The question was which of 8 crystals that contain chlorine had a volume per atom of 20.816 Å³, within 0.900 Å³. We calculated the volume per atom one candidate at a time, with PBEsol in VASP. We already had the mean atomic mass for each candidate, as the table below shows.

```
candidate      structure  mean atomic mass (u)
Sr2SbCl           P4/mmm                    83
Cs2BrCl             R-3m                    95
AgBiTeCl2           Cmcm                   103
K2S2ClO4F             Pm                    26
Tl2CdCl4          I4/mmm                    95
Ca2Hf2GeCl5         Immm                    69
CsCl         zinc blende                    84
Mg2PCl               R3m                    29
```

Among crystals that contain chlorine, earlier results showed a higher mean atomic mass mostly going with a larger volume per atom, and that guided which candidate we picked. We started with Tl2CdCl4, which gave 29.320 Å³. That was too high, so the next crystal had a lower mean atomic mass. It was Ca2Hf2GeCl5, with 69 u, and it gave 22.408 Å³. With the result above the target, we chose Mg2PCl, which had a lower mean atomic mass at 29 u, and got 24.804 Å³. This time the rule of thumb failed. Mg2PCl took us further from the target, so the mean atomic mass was not all that counted. We kept going. To bring the value down, the next pick had a lower mean atomic mass. It was K2S2ClO4F, whose mean atomic mass was 26 u, and the result was 20.203 Å³. That result met the target, and we were done after four runs.